We set out to find which of 10 point defects in crystals that contain tungsten has a substitution energy of −0.52 eV, within 0.06 eV, calculating the substitution energy with MACE-MPA-0 in MACE for one candidate at a time.

Earlier calculations have already given the distance to the site's neighbours for every candidate, and these values are collected in the following table.

```
candidate  crystal structure                                                               defect  mean distance to neighbours (Å)
Co3W                P6_3/mmc                                           Mo-doped, cell of 24 atoms                           2.5507
WMo2C3                 P-6m2                                           Hf-doped, cell of 24 atoms                           2.2515
TaNbWSi6                  P2                                           Ga-doped, cell of 36 atoms                           2.8385
WMoSi4                    P2                                           Re-doped, cell of 36 atoms                           2.6252
WB4                     Immm  Mo-doped, +1.5% biaxial strain in the (001) plane, cell of 30 atoms                           2.2796
Ta4Ru3W               I4/mmm                                           Zr-doped, cell of 32 atoms                           2.7938
PtRhW6                P4/mmm                                           Zn-doped, cell of 32 atoms                           2.8089
TaWS4                      –                                    Nb-doped, sheet, cell of 36 atoms                           2.4744
W2MoN3                 P-6m2                                           Ta-doped, cell of 24 atoms                           2.2070
ThWB4                   Cmmm                                           Ta-doped, cell of 24 atoms                           2.4575
```

Since earlier work on point defects in crystals that contain tungsten found that a larger distance to the site's neighbours usually accompanies a higher substitution energy, the candidates were chosen with this in mind.

The search opened with Zn-doped PtRhW6, which gave 1.24 eV. That was higher than wanted, so the search continued with Mo-doped WB4, which has a smaller distance to the site's neighbours at 2.2796 Å. Its result was −0.69 eV. That was lower than wanted, so the search continued with Ta-doped ThWB4, which has a larger distance to the site's neighbours at 2.4575 Å. Its result was −0.51 eV. The search therefore stopped with this crystal as the one being looked for.